For Ge2As2Te5 (P-3m1), I need the biaxial strain in the (0001) plane that brings the volume per atom to 27.25 Å³, within 0.04 Å³. The runs use rev-vdW-DF2 in VASP 6.6.1. The available settings are -1.6, -0.8, 0, +0.8 and +1.6 %, and nothing in between.

At 0 % the result is 27.63 Å³. So far the result is too high. I know that stretching a crystal usually gives it more volume. That points to −0.8 %, and there I got 27.41 Å³. A straight line through the last two runs reaches the target at about −1.38 %. The nearest setting available is −1.6 %, which gives 27.23 Å³. That is within the tolerance, so I stop here.